The question here is at which share of P replaced by As the lattice parameter c of AlIn3SbP3 (Amm2) reaches 12.3167 Å, within 0.0200 Å, and we answer it with PBE calculations in GPAW 26.7.0. Keep in mind, though, that runs are possible at 0, 33.3, 66.7, 83.3 and 100 % and nowhere in between.

We start at 0 %, which gives 12.0255 Å.

An extreme setting was tried first, and its value is too low. The search therefore moves to the remaining side, starting with 66.7 %, which yields 12.2546 Å.

Drawing a straight line through the last two points puts the target near 85 %, so we go to 83.3 %, the closest available setting, and get 12.3098 Å.

So we have hit the target of 12.3167 Å within the tolerance, and it took three runs in total.